A survey of crystals with the rock-salt structure for a prescribed minimum direct gap

The aim here is to identify, among 10 crystals with the rock-salt structure, a crystal whose minimum direct gap equals 2.136 eV within 0.200 eV. Candidates are calculated one after another with PBE+D3(BJ) in CP2K 2026.2.

The table below lists the formation energy of each candidate, taken from earlier calculations.

```
candidate  formation energy (eV/atom)
BaO                           −2.6091
KH                            −0.2756
NaH                           −0.2674
CsH                           −0.2262
KF                            −2.8191
NaF                           −2.7933
RbH                           −0.2380
LiF                           −3.0425
RbCl                          −2.1432
RbBr                          −2.0112
```

In earlier results for crystals with the rock-salt structure, the formation energy and the minimum direct gap mostly move in opposite directions, those with a higher formation energy having a smaller minimum direct gap. This serves as a guide to the choice. The first calculation, for RbBr, gives a minimum direct gap of 4.249 eV. This result is too high, so a crystal with a higher formation energy is taken next: NaH, with a formation energy of −0.2674 eV/atom. It gives 4.788 eV. Contrary to the rule of thumb, the calculation for NaH moves the result away from the target, so factors other than the formation energy must play a part. The search continues. To lower the result, the search moves to a higher formation energy, selecting CsH (−0.2262 eV/atom). The value obtained is 2.287 eV. This crystal thus satisfies the criterion, and the search ends here.